Which of 14 crystals that contain titanium has a longitudinal speed of sound of 5.3 km/s, within 0.2 km/s? Candidates are calculated one at a time with PBE in VASP.

The table gives the known mean atomic mass for every candidate.

```
candidate,structure,mean atomic mass (u)
TiSiO4,Pmma,23
TiAl,P4/mmm,37
ZrTiPb2O6,P4/mmm,65
CaTiTeO2,P3m1,50
CsRbTiCl6,F-43m,53
Ba2TiPbO6,Amm2,63
TiAl2Pt,Heusler,74
TiVSi2,Pmmm,39
TiNbMo2,Heusler,83
MgTiO3,cubic perovskite,24
Ba4TiSn3O12,Im-3m,57
TiNbAl5Co,P4/mmm,42
TiW2,I4/mmm,139
TiMoN2,Imm2,43
```

Earlier results for crystals that contain titanium show that those with a higher mean atomic mass mostly have a lower longitudinal speed of sound. This guides the choice among the candidates.

The first calculation, for Ba4TiSn3O12, gives 6.3 km/s. The result is above the target. A higher mean atomic mass is chosen next: TiAl2Pt, with 74 u, which gives 5.1 km/s. The crystal therefore meets the target. No further candidates were examined.